The aim is to find the thickness of a film with (001) faces that brings the electron affinity of CO2 (P4_12_12) to 3.471 eV, within 0.020 eV. Each run is an r2SCAN calculation in the unnamed code. For reference, the available settings are 4.2, 7.1, 9.9 and 12.7 Å, and no others.

The first run, at 12.7 Å, gives 3.134 eV. Since the first run already used the outermost setting and fell short, only one side of the range is left to try. With 7.1 Å, the value comes out at 3.310 eV.

Continuing in the same direction, the next run is at 4.2 Å, with a result of 3.469 eV. The value is now close enough to 3.471 eV, and the search ends after three runs.